Locating the biaxial strain in the (001) plane that yields a desired strain normal to the plane for TiW (Cmmm)

We determine the biaxial strain in the (001) plane at which TiW (Cmmm) attains a strain normal to the plane of -1.01 % to within 0.20 %, using revPBE in SIESTA. Only the settings -2, -1, +1 and +2 % are admissible for the calculations.

Starting from +2 %, the calculation gives -2.23 %.

The value obtained so far is too low. It is known that a crystal that is stretched in a plane usually gets thinner across it, so the search moves to +1 % and obtains -1.13 %. No further adjustment is required, as this result meets the tolerance.